Using SIESTA 5.4.2 with PBEsol, we calculate the band gap of 11 crystals of space group C2/m one at a time, until one reaches 0.6 eV within 0.1 eV. We take the crystal structures as relaxed earlier with PBE.

For every candidate the mean atomic mass is known in advance, as listed below.

| candidate | mean atomic mass (u) |
|---|---|
| Zr3Hf2Se10 | 94.7 |
| Zr3Hf2O10 | 52.7 |
| WMoSi4 | 65.4 |
| Sc2AlN3 | 26.5 |
| LaY5Nb2O14 | 45.1 |
| CrPtO2 | 69.8 |
| Zr3Hf2S10 | 63.4 |
| ScIn3Cu4O8 | 48.2 |
| FeCo3 | 58.2 |
| NaLiCo2O4 | 26.5 |
| Al2GaIn3N6 | 46.0 |

Earlier results for crystals of space group C2/m show that those with a higher mean atomic mass mostly have a smaller band gap. We use this to guide the choice of candidates.

For CrPtO2, the first crystal we calculate, the band gap is 0.0 eV. Since the value is too low, the next candidate should have a lower mean atomic mass. We take FeCo3, with 58.2 u, which gives 0.0 eV. That lies below the target, so we look for a lower mean atomic mass. The choice is ScIn3Cu4O8, whose mean atomic mass is 48.2 u, and the result is 0.6 eV. That matches the target of 0.6 eV, so this is the crystal we wanted, and the search is complete after three runs.